Exercise: which of 13 crystals that contain titanium has a formation energy of -0.407 eV/atom, within 0.090 eV/atom? The formation energy is calculated one candidate at a time with PBEsol in the unnamed code. For each candidate, the volume per atom from earlier calculations is:

| candidate | volume per atom (Å³) |
|---|---|
| Ti6Al5Ga (C2/m) | 15.7 |
| Mg2TiO4 (spinel) | 10.5 |
| La2TiBiO6 (P4/mmm) | 14.5 |
| Ti2AlB (P6_3/mmc) | 14.7 |
| Ti3PtSi4 (Amm2) | 14.3 |
| Ti12TlCd2Sn (P-6m2) | 17.4 |
| Ti3Al2W3 (R32) | 15.5 |
| TiNb2RuO8 (C222) | 11.5 |
| TiZn3NiSiO8 (R3m) | 10.0 |
| TiWN (R3m) | 11.9 |
| TiW3 (Cmmm) | 15.7 |
| ZrHf4Ti2IrSi8 (Pm) | 15.8 |
| Ti4InGeC2 (P-6m2) | 13.8 |

Earlier results for crystals that contain titanium show that those with a larger volume per atom mostly have a higher formation energy. This guides the choice of the next candidate. We begin with Ti4InGeC2 and obtain -0.836 eV/atom. This is too low, so a crystal with a larger volume per atom is tried next: Ti2AlB, whose volume per atom is 14.7 Å³. It gives -0.363 eV/atom. This is the required crystal. The search took two runs.